Finding the share of Sn replaced by Ti that gives SnO2 (rutile) a desired mean nearest-neighbour distance

The question addressed here is at which share of Sn replaced by Ti the mean nearest-neighbour distance of SnO2 (rutile) reaches 1.960 Å, within 0.004 Å, and it is answered by r2SCAN+D3(BJ) calculations in the unnamed plane-wave code. Calculations are available only at 0, 25, 50, 75 and 100 %, so the answer can be given only in terms of these settings.

Starting at 0 %, the first run returns 2.053 Å. With the first run at one end of the range producing a value that was too high, only settings lying on one side were left to examine. Of these, 25 % came next, and the result was 1.998 Å. A linear estimate from the two latest runs gives about 42 % for the target, and the nearest available setting, 50 %, produces 1.967 Å. This is closer to the target but still short of it, and the search therefore continues in the same direction at 100 %, which yields 1.945 Å. A linear estimate based on the last two runs puts the target near 66 %. Since the closest setting available is 75 %, the run is made there, with a result of 1.958 Å. The result is thus within the tolerance, which concludes the search after five runs.